Selection of a crystal with a given shear modulus from crystals that contain carbon

Among 10 crystals that contain carbon, a crystal with a shear modulus of 48.13 GPa (tolerance 5.00 GPa) is sought. Candidates are calculated one after the other with PET-OMat-S using UPET. Values of the formation energy are available for all candidates from earlier calculations. They are set out in the following table.

| candidate | structure | formation energy (eV/atom) |
|---|---|---|
| Ti5C2N3 | I4/mmm | -1.45 |
| Si4SnC5 | I-4 | -0.03 |
| Si5Sn2C3 | Cm | 0.29 |
| Si4Ge2SnC3 | I-4m2 | 0.38 |
| VSiC2 | R3m | 0.07 |
| Hf2TaSiC2 | P3m1 | -0.81 |
| Si7C5 | Cm | 0.46 |
| TiTa2CN2 | P-3m1 | -1.13 |
| Mn6Cd2CN | P4/mmm | -0.06 |
| HfTi2CN2 | P-3m1 | -1.52 |

Earlier results for crystals that contain carbon show that a higher formation energy mostly goes with a lower shear modulus. This is used to guide the choice of candidates.

A first calculation is made for Ti5C2N3, giving 180.43 GPa. Since the result is too high, a higher formation energy is required. The candidate Si7C5 (0.46 eV/atom) gives 49.07 GPa. This is the crystal that was sought, and the search ends after two runs.